Reaching a target in-plane stress for NaS (P6_3/mmc) by adjusting the biaxial strain in the (11-20) plane

We want the in-plane stress of NaS (P6_3/mmc) to equal -1.7 GPa, within 0.2 GPa. The setting we vary is the biaxial strain in the (11-20) plane. Each run is a PBEsol calculation in VASP 6.6.1. Keep in mind that only a few settings are available. They are -3, -1.5, +1.5 and +3 %.

At +1.5 %, the first calculation yields 0.7 GPa. The current value is too high. Here the physics helps, since more stretching needs more tensile stress. The next setting is therefore -3 %. It gives -1.6 GPa. This is within the tolerance. So the search stops here.